### Tuning the mean nearest-neighbour distance of Sr2NbRuO6 (P4/mmm) by biaxial strain in the (001) plane

At which biaxial strain in the (001) plane does the mean nearest-neighbour distance of Sr2NbRuO6 (P4/mmm) reach 2.1226 Å, within 0.0020 Å? We answer this with calculations using PBE in VASP 6.6.1. For this question, the set of allowed settings is fixed: -4.5, -3, -1.5 and 0 %.

We start at 0 %. The result is 2.1372 Å.
The next run uses -1.5 % and gives 2.1230 Å. This choice follows from two facts: the value so far is too high, and stretching a crystal usually moves its atoms apart.
The value is close enough to the target of 2.1226 Å, so no further run is needed.